**Tuning the change in volume per atom of HfO2 (P4_2/nmc) through the pressure**

For HfO2 (P4_2/nmc), the goal is a change in volume per atom of −3.7 % within 0.2 %, and LDA calculations in Quantum ESPRESSO 7.5 are used to find the pressure that achieves it. Runs were possible at 3, 6, 9 and 12 GPa and at no other settings, which limits the question to these points.

At 3 GPa, the initial run gives −1.3 %.

With the first run at a limit of the range and its value too high, the search could move in one direction only. It turned next to 9 GPa, and the result was −3.6 %.

The result falls within the tolerance, which ends the search after two runs.